To find a crystal among 13 crystals that contain magnesium with an effective electron mass of 0.394 mₑ, within 0.010 mₑ, the candidates were calculated one by one with r2SCAN, using VASP 6.6.1. Before these calculations, the structures had been relaxed using PBE. For each candidate, the band gap from earlier calculations is collected in the table below.

| candidate | structure | band gap (eV) |
|---|---|---|
| MgZnIn4O8 | F-43m | 2.0 |
| Mg3Zn3Cd2O8 | P3m1 | 1.1 |
| MgBe3O4 | Cm | 6.3 |
| MgZnCd4O6 | Cm | 0.6 |
| LiMgP | P-62m | 0.7 |
| Y4MgZnSe8 | F-43m | 1.2 |
| Mg4Al6SO12 | I-43m | 4.6 |
| Mg2In2O5 | C2/m | 2.3 |
| Mg2HfSiO6 | R3 | 5.5 |
| Mg2Cd2SeS3 | Cmmm | 0.5 |
| Mg4ZnS5 | C2/m | 2.4 |
| MgSiO3 | R32 | 5.7 |
| MgCd4O5 | R3m | 0.3 |

Previous results for crystals that contain magnesium indicated that the band gap and the effective electron mass mostly rose together, with a larger band gap usually meaning a larger effective electron mass. This informed the selection.

For the first candidate, Mg3Zn3Cd2O8, the calculation gave an effective electron mass of 0.240 mₑ. The result was too low. A candidate with a larger band gap was therefore chosen, Mg4ZnS5 at 2.4 eV, and it gave 0.386 mₑ. With this result the crystal being looked for had been found, after two runs.